We sought the biaxial strain in the (001) plane at which the strain normal to the plane of Fe2SiO4 (spinel) reached 3.241 % to within 0.300 %, using PET-OMat-S calculations in UPET 0.3.1. Runs were possible only at -3, -1.5, +1.5 and +3 %.

At +3 %, the first result was -3.126 %. Because a crystal that is stretched in a plane usually gets thinner across it, and the value so far was too low, we moved to +1.5 %. It gave -1.808 %. A straight line through the last two runs reached the target at about -4.2 %. The nearest available setting was -3 %, which gave 3.234 %. This was within the tolerance, and the search ended after three runs.

All runs are collected in the following table in the order they were carried out.

| strain (%) | normal strain (%) |
|---|---|
| 3 | -3.126 |
| 1.5 | -1.808 |
| -3 | 3.234 |